# Finding the biaxial strain in the (001) plane that gives InSb (zinc blende) a chosen mean nearest-neighbour distance

We vary the biaxial strain in the (001) plane for InSb (zinc blende). The goal is a mean nearest-neighbour distance of 2.889 Å, within 0.001 Å. The calculations use PET-OMat-S in UPET. The calculations can be done only at 0, +1, +2 and +3 %.

We begin with 0 %. This gives 2.872 Å.

So far the result is too low. Since stretching a crystal usually moves its atoms apart, we move to +1 %. The result is 2.880 Å.

A linear estimate from the last two runs points to about +2.1 %. We take the nearest setting, +2 %. The result is 2.889 Å.

The value lies within the tolerance. We stop after three runs.